**Finding a given formation energy among crystals of 5 elements**

I looked for a crystal among 9 crystals of 5 elements with a formation energy of -2.987 eV/atom within 0.100 eV/atom, calculating one candidate at a time with PBEsol in VASP.

Each candidate's mean atomic mass is known beforehand and listed here.

| candidate | mean atomic mass (u) |
|---|---|
| Rb2InAgBr5Cl (I4mm) | 82.9 |
| SrHf2Si6PbO18 (P312) | 39.6 |
| MgZnAl2Ga2O8 (Imm2) | 29.4 |
| SrCaZrMoO6 (Pmmm) | 41.1 |
| HfTiTaNbN4 (P2/m) | 69.5 |
| ZnHgSnSe2S2 (C2) | 86.7 |
| Ag2HgGeTe3Se (Aem2) | 118.8 |
| Ca2AgAu3Si2S8 (P2) | 68.2 |
| Co2Cu3IrWMo (Pm) | 97.6 |

For crystals of 5 elements, earlier results show a higher formation energy mostly in those with a higher mean atomic mass. The search follows this.

For Rb2InAgBr5Cl, the first candidate, the result is -1.263 eV/atom. That is too high, so the next candidate has a lower mean atomic mass: SrHf2Si6PbO18, at 39.6 u. It gives -2.988 eV/atom. So this crystal is the one that was wanted, and no further candidates need to be checked.